At which biaxial strain in the (001) plane does the maximum zone-centre phonon frequency without LO shift of BaYSe2F (P4/mmm) reach 418.26 cm⁻¹, within 0.60 cm⁻¹? We answer this with PBEsol calculations in the unnamed code. The calculations cover only the settings -3, -2, -1 and 0 %.

A first calculation at 0 % returns 431.06 cm⁻¹. An extreme setting starts the search, and its result exceeds the target. This leaves candidates on one side only. Among them, -1 % comes next and gives 427.23 cm⁻¹.

Drawing a straight line through the last two results, we expect the target at about -3.3 %. The nearest setting we can use is -3 %, which yields 418.11 cm⁻¹. This meets the target 418.26 cm⁻¹ within the tolerance and ends the search after three runs.